It is asked which of 14 crystals that contain sulfur has a band gap of 0.521 eV, within 0.100 eV. The band gap is calculated with mBJ in VASP for one candidate at a time. All calculations were performed on structures that had been relaxed with PBEsol beforehand. Values of the mean atomic mass, known beforehand for every candidate, are collected in the following table.

| candidate | mean atomic mass (u) |
|---|---|
| AlCdSbS4 (I-4) | 55.6 |
| GeSb2S4 (I-4m2) | 63.5 |
| Pb4TeS3 (Pm-3m) | 131.6 |
| Lu2HgS4 (spinel) | 97.0 |
| CoCu2SnS4 (Fmm2) | 54.1 |
| ZnS (NiAs type) | 48.7 |
| Mg3Zn2S5 (Immm) | 36.4 |
| Pb4Te3S (Pm-3m) | 155.5 |
| Cd4Te2SeS (Pmm2) | 102.0 |
| KLaS2 (R-3m) | 60.5 |
| Mg4Zn4Se3S5 (R3m) | 47.2 |
| MgS (P6_3mc) | 28.2 |
| MgZnCdS3 (P3m1) | 49.7 |
| Ta3VS10 (P-4) | 65.3 |

The selection makes use of the observation, from earlier results for crystals that contain sulfur, that a higher mean atomic mass is mostly accompanied by a smaller band gap.

A value of 1.397 eV results for AlCdSbS4, the first candidate. This result is too high, so a crystal with a higher mean atomic mass is taken next: Ta3VS10, with a mean atomic mass of 65.3 u. It gives 0.647 eV. To lower the result, a crystal with a higher mean atomic mass is required, and Lu2HgS4, with 97.0 u, is selected. It gives 1.551 eV. Against the expectation from the rule of thumb, the value for Lu2HgS4 lies further from the target. It follows that the mean atomic mass is not all that matters, and further candidates are examined. Since the value exceeds the target, a candidate with a higher mean atomic mass is chosen, namely Pb4TeS3 (131.6 u). The calculation yields 0.560 eV. The target of 0.521 eV is met within the tolerance, and the search among the crystals ends here.